Search among crystals that contain aluminium for a set band gap

Using GPAW with LDA, we calculate the band gap of 16 crystals that contain aluminium one by one until one comes to 1.56 eV, within 0.06 eV. Earlier calculations already provide the mean nearest-neighbour distance for every candidate, listed here.

```json
[
  {"candidate": "MgAl2C2", "structure": "P-3m1", "mean nearest-neighbour distance (Å)": 2.085},
  {"candidate": "ScAl4Ni3", "structure": "Im-3m", "mean nearest-neighbour distance (Å)": 2.575},
  {"candidate": "CeAlGaCu3", "structure": "P2/m", "mean nearest-neighbour distance (Å)": 2.557},
  {"candidate": "Al2Ga4As3P3", "structure": "C2", "mean nearest-neighbour distance (Å)": 2.376},
  {"candidate": "Al2AsP", "structure": "Pmc2_1", "mean nearest-neighbour distance (Å)": 2.375},
  {"candidate": "AlGa3P4", "structure": "P-4m2", "mean nearest-neighbour distance (Å)": 2.352},
  {"candidate": "AlMo2", "structure": "fluorite", "mean nearest-neighbour distance (Å)": 2.538},
  {"candidate": "Al3BP4", "structure": "Cc", "mean nearest-neighbour distance (Å)": 2.153},
  {"candidate": "AlInP2", "structure": "P-4m2", "mean nearest-neighbour distance (Å)": 2.402},
  {"candidate": "LiAlGe", "structure": "half-Heusler", "mean nearest-neighbour distance (Å)": 2.560},
  {"candidate": "Al2In10Sb10AsP", "structure": "P1", "mean nearest-neighbour distance (Å)": 2.663},
  {"candidate": "AlGa2InAs4", "structure": "P3m1", "mean nearest-neighbour distance (Å)": 2.461},
  {"candidate": "InAlSb2", "structure": "Ima2", "mean nearest-neighbour distance (Å)": 2.675},
  {"candidate": "LaAlO3", "structure": "P-6m2", "mean nearest-neighbour distance (Å)": 2.071},
  {"candidate": "Al2GaAsP2", "structure": "P3m1", "mean nearest-neighbour distance (Å)": 2.366},
  {"candidate": "Al2SeS", "structure": "P6_3mc", "mean nearest-neighbour distance (Å)": 2.365}
]
```

In earlier results for crystals that contain aluminium, the mean nearest-neighbour distance and the band gap mostly moved in opposite directions, with a larger mean nearest-neighbour distance matching a smaller band gap. This informs which candidate comes next. The first candidate is Al2In10Sb10AsP, and its band gap comes out as 0.00 eV. Too low. The next choice is AlGa3P4, whose mean nearest-neighbour distance of 2.352 Å is smaller, and its result is 1.44 eV. Since the value is below the target, we turn to Al3BP4, with a smaller mean nearest-neighbour distance of 2.153 Å. It returns 0.92 eV. With Al3BP4, the result moved away from the target despite its mean nearest-neighbour distance. The mean nearest-neighbour distance is therefore not all that counts, and we continue. Since the value is below the target, we turn to LaAlO3, with a smaller mean nearest-neighbour distance of 2.071 Å. It returns 1.58 eV. That meets the target of 1.56 eV within the tolerance. The search ends here, after four runs.